# Reaching a target density in In2TeC (R3m) by varying the share of Te replaced by S

We want the share of Te replaced by S at which In2TeC (R3m) has a density of 5.36 g/cm³. A deviation of up to 0.04 g/cm³ is acceptable. The calculations use MACE-MPA-0 in MACE. Only the settings 0, 33.3, 66.7 and 100 % are open to us.

First run: at 33.3 %, the result is 5.83 g/cm³. This value is too high. One run does not show which way to go. So a second run is made at 0 %, and it gives 6.09 g/cm³.

Fitting a straight line to the last two runs gives about 93 %. So the next run is at 100 %. It gives 5.35 g/cm³. The target was 5.36 g/cm³. This result lies within the tolerance, so we stop after three runs.

Below, each run appears once, in the order in which it was made.

| share replaced (%) | density (g/cm³) |
|---|---|
| 33.3 | 5.83 |
| 0 | 6.09 |
| 100 | 5.35 |